For GaCuSe2 (I-42d), which pressure gives a minimum direct gap of 1.629 eV, to within 0.020 eV? Calculations with HSE06, run in VASP 6.6.1, will tell us. Each crystal structure was first relaxed with PBEsol, and the calculations were then performed on the relaxed structures. The runs are restricted to 0, 2, 4 and 6 GPa, and no other settings can be used.

Starting at 0 GPa, we obtain 1.308 eV. At the extreme setting the value is too low. With no setting further out to try, the search has to continue on the opposite side, and 2 GPa is the next candidate. Its result is 1.423 eV. A straight line through the last two runs reaches the target at about 5.6 GPa. The nearest available setting is 6 GPa, which gives 1.633 eV. With 1.633 eV at 6 GPa, the target is met, after three runs in all.